**Locating the pressure at which Al3GaIn2N6 (P3m1) attains a target mean nearest-neighbour distance**

At which pressure does Al3GaIn2N6 (P3m1) attain a mean nearest-neighbour distance of 1.932 Å (tolerance 0.002 Å)? This is addressed with PBE calculations performed in VASP 6.6.1. Calculations are available only at the following settings: 0, 2.5, 5 and 10 GPa.

An initial run at 10 GPa gives 1.915 Å.

The result so far is too low. Given that pressure usually brings the atoms closer together, 5 GPa is chosen next and yields 1.931 Å.

This lies within the tolerance, and the search ends.